A crystal with a set density among crystals with the half-Heusler structure that contain silicon

One at a time, 9 crystals with the half-Heusler structure that contain silicon are calculated with AM05 in SIESTA 5.4.2 until one reaches a density of 6.5 g/cm³, within 0.3 g/cm³.

The table lists the known mean atomic mass of each candidate.

```
candidate  mean atomic mass (u)
NiPtSi                     94.0
LiInSi                     49.9
VCoSi                      46.0
LiGaSi                     34.9
NbNiSi                     59.9
LiPtSi                     76.7
TaNiSi                     89.2
LiAlSi                     20.7
TiPtSi                     90.3
```

The choice draws on earlier results for crystals with the half-Heusler structure that contain silicon: there, a higher mean atomic mass usually comes with a higher density.

The first candidate is LiGaSi, with a density of 3.4 g/cm³.

Below the target. Next is NbNiSi, whose mean atomic mass is higher at 59.9 u, giving 6.7 g/cm³.

The search ends here. This crystal meets the target of 6.5 g/cm³.